A crystal of required formation energy, sought among crystals that contain germanium

This entry seeks a crystal with a formation energy of -1.494 eV/atom, within 0.050 eV/atom, among 9 crystals that contain germanium. Each candidate is calculated in turn with vdW-DF3-opt1, using Quantum ESPRESSO.

The mean atomic mass of each candidate is already known and is listed below.

```
candidate	structure	mean atomic mass (u)
LaAlGe	P-6m2	79.5
Ga2GeSe	I-42d	72.8
Sc2GeTe	R-3m	72.5
W4Si7Ge	Imm2	83.7
GeBi2Te4	I-4m2	143.0
Zr2TaGe6	C222	88.8
Sc2GeSe	R-3m	60.4
InGeTe3	P-31m	114.0
Sc2GeS	R-3m	48.7
```

Within crystals that contain germanium, earlier work shows that a higher formation energy is mostly found together with a higher mean atomic mass, and candidates are chosen accordingly.

The first candidate is Sc2GeSe, with a formation energy of -1.345 eV/atom. With the result above the target, Sc2GeS follows, having a mean atomic mass of 48.7 u, which is lower. Its result is -1.509 eV/atom. The result falls within the tolerance of the target, so this is the crystal being sought.